Finding the pressure that gives Zn2CdSe2S (P3m1) a target volume per atom

The question here is at which pressure the volume per atom of Zn2CdSe2S (P3m1) reaches 23.824 Å³, within 0.030 Å³, and we answer it with SevenNet-0 calculations in SevenNet 0.13.0. Only the settings 0, 0.5, 1 and 1.5 GPa are available for runs, so the search is limited to these.

A first run at 0 GPa comes out at 24.437 Å³. Our current value is too high. Physics points the way here: pressure lowers the volume per atom. Following that, we moved to 1 GPa and obtained 24.020 Å³.

A straight line through the last two runs reaches the target at about 1.47 GPa. The nearest available setting is 1.5 GPa, and it gives 23.827 Å³. The result is within the tolerance, which completes the search after three runs.